Among 12 crystals that contain thallium, one with a maximum zone-centre phonon frequency without LO shift of 249 cm⁻¹ within 20 cm⁻¹ is sought. Candidates are calculated one after the other with PBEsol using VASP 6.6.1.

The following table lists the mean nearest-neighbour distance of the candidates, taken from earlier calculations.

```
candidate     structure  mean nearest-neighbour distance (Å)
TlBiCl4            Cmmm                                 2.76
BaMg2Tl         Heusler                                 3.30
Tl2CdTe4            I-4                                 2.84
TlPd5Se          P4/mmm                                 2.61
TaNbTl2O6        P4/mmm                                 2.18
YTl           CsCl type                                 3.23
TlPI4              Cmmm                                 2.85
LiTlSe2           I-42d                                 2.56
ScTlS2         P6_3/mmc                                 2.72
LiTlC      half-Heusler                                 2.39
AlTlAsP             R3m                                 2.44
AlTlO2            Fd-3m                                 2.13
```

In selecting candidates, use is made of the observation, based on earlier results for crystals that contain thallium, that a larger mean nearest-neighbour distance is mostly associated with a lower maximum zone-centre phonon frequency without LO shift.

As the first candidate, Tl2CdTe4 is calculated, yielding a maximum zone-centre phonon frequency without LO shift of 152 cm⁻¹. This value is too low, so a crystal with a smaller mean nearest-neighbour distance is considered next: ScTlS2, whose mean nearest-neighbour distance is 2.72 Å. It gives 360 cm⁻¹. A linear estimate from the last two results puts the target near a mean nearest-neighbour distance of 2.78 Å. The closest remaining candidate is TlBiCl4 (2.76 Å), which yields 254 cm⁻¹. With this result, the crystal sought has been found, the target of 249 cm⁻¹ having been met after three runs.